Goal of this workflow: among 13 crystals of space group P-6m2, find one whose density is within 0.3 g/cm³ of 5.0 g/cm³. The candidates are calculated one at a time in the unnamed code at the PBE level.

The table below lists the mean atomic mass of each candidate, which is already known.

\begin{tabular}{lr}
\hline
candidate & mean atomic mass (u) \\
\hline
ZrTi3N4 & 36.36 \\
Au2TeS3 & 102.95 \\
Si4P & 28.66 \\
NaTaO & 73.31 \\
Si4N & 25.27 \\
Mo2Se3 & 85.76 \\
AlRu5 & 88.72 \\
Si2C3 & 18.44 \\
Te & 127.60 \\
Hf5C3 & 116.06 \\
Au2PtSe4 & 129.27 \\
Sn2TeO3 & 68.84 \\
Hf4Al3Cl & 103.79 \\
\hline
\end{tabular}

Earlier results for crystals of space group P-6m2 show that those with a higher mean atomic mass mostly have a higher density. This guides which candidate to try next.

We start with Au2TeS3, which gives 6.5 g/cm³.

We need to come down, so we try NaTaO, whose mean atomic mass of 73.31 u is lower. The calculation gives 6.3 g/cm³.

Too high, so we pick a candidate with a lower mean atomic mass. Sn2TeO3 has 68.84 u and gives 5.1 g/cm³.

Since the value is within the tolerance, this is the crystal the search was meant to find.